Calculations (PBE, Quantum ESPRESSO) are used to find at which biaxial strain in the (100) plane the volume per atom of ScGaN2 (P4/mmm) equals 10.70 Å³, to within 0.01 Å³. Calculations can be carried out at -0.5, 0, +0.5 and +1 % and at no other settings.

A first run at 0 % gives 10.78 Å³.

Because stretching a crystal usually gives it more volume, and the value obtained so far is too high, the search was moved to -0.5 %. This run gave 10.70 Å³.

This falls within the tolerance, so no further settings were tried.